At which pressure does the volume per atom of Al5Cu4Ag3 (Cmm2) come to 14.54 Å³, within 0.10 Å³? We answer this with EAM calculations in LAMMPS. Calculations are available only at 0, 5, 10 and 20 GPa.

Starting at 5 GPa, we obtain 15.09 Å³.
It is known that pressure lowers the volume per atom. As the result was too high, the search moved to 10 GPa and obtained 14.50 Å³.
With this, the search for 14.54 Å³ is complete after two runs.
By interpolating between the runs, we estimate that exactly 14.54 Å³ corresponds to about 9.66 GPa.